This section determines the biaxial strain in the (001) plane for which the density of MgZnSn4O10 (Amm2) is 5.89 g/cm³ within 0.01 g/cm³. All runs use r2SCAN in VASP. Runs are available at -2, -1, 0, +1 and +2 % and at no intermediate or further settings.

A first run at 0 % results in 5.75 g/cm³. The result so far is too low. Since stretching a crystal usually lowers its density, the next run used −1 %, which gave 5.82 g/cm³.

Drawing a straight line through the last two points puts the target near −2.0 %. The run at −2 %, the nearest available setting, gives 5.90 g/cm³. This is within the tolerance, so the search ends after three runs.

All runs described above are summarised in the following table in chronological order.

<table>
<tr><th>strain (%)</th><th>density (g/cm³)</th></tr>
<tr><td>0</td><td>5.75</td></tr>
<tr><td>−1</td><td>5.82</td></tr>
<tr><td>−2</td><td>5.90</td></tr>
</table>